The question was which of 11 crystals that contain caesium had a band gap of 6.72 eV, within 0.30 eV. The band gap was calculated for one candidate at a time with GLLB-SC in GPAW 26.7.0. The geometries used here came from an earlier relaxation with PBEsol.

The candidates are listed below with their known mean atomic mass.

| candidate | structure | mean atomic mass (u) |
|---|---|---|
| Cs2AgAsCl6 | Fm-3m | 66 |
| Cs2AlAgF6 | Fm-3m | 51 |
| CsRbSnF6 | P3m1 | 50 |
| Cs3KIBrCl2 | P4/mmm | 89 |
| CsReO4 | I4_1/amd | 64 |
| CsGaSe3 | P2_1/c | 88 |
| Cs2ZrI6 | Fm-3m | 124 |
| CsAuO2 | Cmcm | 90 |
| CsScF4 | I-4m2 | 42 |
| Cs2RbKS6 | Cm | 58 |
| Cs3Bi | Fm-3m | 152 |

The search was guided by a trend seen earlier for crystals that contain caesium: where the mean atomic mass was higher, the band gap was mostly smaller.

The first candidate was Cs2ZrI6, whose band gap came out as 3.08 eV.

Too low. The search moved to a lower mean atomic mass and chose CsGaSe3, at 88 u, which gave 3.16 eV.

A candidate with a lower mean atomic mass was needed because the result was too low. Cs2AlAgF6, with 51 u, gave 7.09 eV.

A candidate with a higher mean atomic mass was needed because the result was too high. CsReO4, with 64 u, gave 6.69 eV.

This was the crystal sought, and the search ended after four runs.